Tuning the volume per atom of TiMoSe4 (P-6m2) by strain along [0001] under uniaxial stress

Sought: the strain along [0001] under uniaxial stress that gives TiMoSe4 (P-6m2) a volume per atom of 20.56 Å³ ± 0.03 Å³. Method: PBE+D3(BJ). Program: VASP. Calculations are available only at -1.5, -0.75, 0, +0.75 and +1.5 %.

At 0 %, the calculation yields 20.30 Å³. The result is too low. The next setting, +0.75 %, was taken on the side indicated by the fact that stretching a crystal usually gives it more volume. It gave 20.43 Å³. The straight line through the previous two results meets the target at roughly +1.50 %, so the next run is at +1.5 %, the closest setting available. It gives 20.56 Å³. This meets the target within the tolerance. No further runs were made.

The following table lists all runs, ordered by time of execution.

```
strain (%)  volume per atom (Å³)
0                          20.30
0.75                       20.43
1.5                        20.56
```